# Finding a crystal with a given maximum zone-centre phonon frequency without LO shift among crystals that contain sulfur

The aim is to find, among 16 crystals that contain sulfur, one with a maximum zone-centre phonon frequency without LO shift of 312.1 cm⁻¹, within a tolerance of 7.0 cm⁻¹. The calculations use PET-OMat-S in UPET and are done one candidate at a time.

The mean nearest-neighbour distance of each candidate is known from earlier calculations and is listed below.

\begin{tabular}{lrr}
\hline
candidate & structure & mean nearest-neighbour distance (Å) \\
\hline
Na6SeS2 & I4/mmm & 2.87 \\
Cu6TeS5 & P3m1 & 2.27 \\
Sn7Te3Se3S & Cm & 2.90 \\
Sn2Pb3S7 & I4/mmm & 2.63 \\
GaAuTeS & Pm & 2.49 \\
Mg2Cd3SeS4 & Imm2 & 2.68 \\
Zn2Pb3Se2S3 & R3m & 2.63 \\
Hg8Te3SeS4 & P3m1 & 2.65 \\
LaS & rock salt & 2.94 \\
Zn3CdTe3S & Pm & 2.57 \\
Mg3Cd3SeS5 & P3m1 & 2.52 \\
MgBe3Se2S2 & R3m & 2.19 \\
ZnPb2Te2S & P3m1 & 2.80 \\
HgSbS2 & R-3m & 2.83 \\
GaAgTeS & Aem2 & 2.48 \\
V2S5 & C2/c & 2.19 \\
\hline
\end{tabular}

The choice is guided by what earlier results show for crystals that contain sulfur: where the mean nearest-neighbour distance is larger, the maximum zone-centre phonon frequency without LO shift is mostly lower.

1. We start with LaS. Its maximum zone-centre phonon frequency without LO shift is 251.3 cm⁻¹.
2. Too low. Moving to a smaller mean nearest-neighbour distance, the search takes ZnPb2Te2S, at 2.80 Å, which returns 216.7 cm⁻¹.
3. ZnPb2Te2S moves the result away from the target, against what its mean nearest-neighbour distance would suggest. The search continues with this in mind. Since the value falls short of the target, Zn3CdTe3S was taken next because of its smaller mean nearest-neighbour distance of 2.57 Å. The result is 276.7 cm⁻¹.
4. The last two results, joined by a straight line, suggest a mean nearest-neighbour distance of about 2.43 Å. Among those left, GaAgTeS (2.48 Å) is closest. The result is 315.5 cm⁻¹.

This is the crystal we were looking for, and the search ends here.